## The volume per atom of crystals that contain lanthanum: finding a match to a target

Among 13 crystals that contain lanthanum, one with a volume per atom of 25.5 Å³, within 0.6 Å³, is sought. Candidates are calculated one at a time with PBEsol in VASP. The table lists the known mean atomic mass of every candidate.

<table>
<tr><th>candidate</th><th>structure</th><th>mean atomic mass (u)</th></tr>
<tr><td>LaGaPb</td><td>P6_3/mmc</td><td>139</td></tr>
<tr><td>LaSc6InN8</td><td>C2/m</td><td>40</td></tr>
<tr><td>La2O3</td><td>Pbcn</td><td>65</td></tr>
<tr><td>LaTaO4</td><td>Pmn2_1</td><td>64</td></tr>
<tr><td>La2NiGeO6</td><td>P4/mmm</td><td>51</td></tr>
<tr><td>KLaSn2O6</td><td>I-42m</td><td>51</td></tr>
<tr><td>La3Y3TaNbSe14</td><td>P1</td><td>94</td></tr>
<tr><td>LaScBr4Cl2</td><td>Pm</td><td>72</td></tr>
<tr><td>LaYGa2O6</td><td>P3m1</td><td>46</td></tr>
<tr><td>La2AlFeS6</td><td>Fm-3m</td><td>55</td></tr>
<tr><td>LaLuTaAsO8</td><td>Cm</td><td>58</td></tr>
<tr><td>LaSc3Se6</td><td>Imm2</td><td>75</td></tr>
<tr><td>La2PtGeO6</td><td>R-3</td><td>64</td></tr>
</table>

In earlier results for crystals that contain lanthanum, mean atomic mass and volume per atom mostly rise together, a higher mean atomic mass coming with a larger volume per atom. The next candidate is chosen accordingly.

1. First comes LaGaPb, which gives 26.7 Å³.
2. The value is too high, so La3Y3TaNbSe14 is tried next for its lower mean atomic mass of 94 u. It gives 25.4 Å³.

After two runs, La3Y3TaNbSe14 reaches the target with 25.4 Å³.